Matching a target elastic constant C12 within a set of crystals that contain aluminium

This search asks which of 13 crystals that contain aluminium reaches an elastic constant C12 of 184.51 GPa, within 6.00 GPa. The elastic constant C12 is computed for a single candidate at each step, with SevenNet-0 in SevenNet 0.13.0.

The table below lists the formation energy for every candidate, taken from earlier calculations.

<table>
<tr><th>candidate</th><th>formation energy (eV/atom)</th></tr>
<tr><td>YAl4N5 (R-3m)</td><td>−1.16</td></tr>
<tr><td>Al7Sb2P5 (R3m)</td><td>−0.46</td></tr>
<tr><td>AlIn2As3 (P3m1)</td><td>−0.30</td></tr>
<tr><td>Zr2AlC (P6_3/mmc)</td><td>−0.68</td></tr>
<tr><td>Zr4AlPb (P-6m2)</td><td>−0.25</td></tr>
<tr><td>Sc2AlN3 (P-3m1)</td><td>−1.67</td></tr>
<tr><td>AlGa3In2As6 (P3m1)</td><td>−0.31</td></tr>
<tr><td>YSc2Al2N5 (R3m)</td><td>−1.48</td></tr>
<tr><td>Zr10Al3P3 (P-62m)</td><td>−0.75</td></tr>
<tr><td>Al4CuRu (P4/mmm)</td><td>−0.34</td></tr>
<tr><td>AlCo4Si (P-6m2)</td><td>−0.36</td></tr>
<tr><td>Lu2ScAlO6 (R3)</td><td>−3.47</td></tr>
<tr><td>AlAuPd6 (P4/mmm)</td><td>−0.36</td></tr>
</table>

In earlier results for crystals that contain aluminium, formation energy and elastic constant C12 mostly move in opposite directions: a higher formation energy tends to mean a lower elastic constant C12. We start with AlCo4Si, whose elastic constant C12 comes out as 170.16 GPa. With the result below the target, the next choice is Zr2AlC, which has a lower formation energy of −0.68 eV/atom. Its result is 80.73 GPa. Against expectation, Zr2AlC ends up further from the target. The formation energy is only part of the picture, and the search continues. We need to go up, so we try a lower formation energy: Sc2AlN3 at −1.67 eV/atom, which gives 183.54 GPa. This is close enough, so the search ends with this crystal after three runs.